**A search for a wanted volume per atom among crystals of four elements**

This search covers 11 crystals of four elements. The target volume per atom is 12.023 Å³, with a tolerance of 0.700 Å³. One candidate at a time is calculated with AM05, using SIESTA.

Before the search, the mean atomic mass is known for all candidates. Here are the values.

\begin{tabular}{lrr}
\hline
candidate & structure & mean atomic mass (u) \\
\hline
MgZr2As3Cl & P4/mmm & 66.71 \\
LuSc2AlN4 & I-4m2 & 43.49 \\
Al2GaInO6 & Cm & 33.45 \\
Ga3InSb2As2 & P3m1 & 89.67 \\
InCd2AgSe4 & I-42m & 95.42 \\
Rb2GaInSe4 & I-42m & 83.92 \\
Sr2InAgO4 & P4/mmm & 57.74 \\
Sr2NiMoO6 & Fm-3m & 42.59 \\
TiNi8Si6Ge & R3 & 47.41 \\
K2TaSbO6 & Fm-3m & 47.69 \\
GaInSbAs & R3m & 95.31 \\
\hline
\end{tabular}

Earlier results for crystals of four elements help here. In them, mean atomic mass and volume per atom mostly increase together. The choice of candidate follows from this.

We start with LuSc2AlN4. The calculation gives 11.125 Å³. The value lies below the target. So the next candidate should have a higher mean atomic mass. We take TiNi8Si6Ge, whose mean atomic mass is 47.41 u. The result is 11.570 Å³. The result lies within the tolerance. So this is the crystal sought.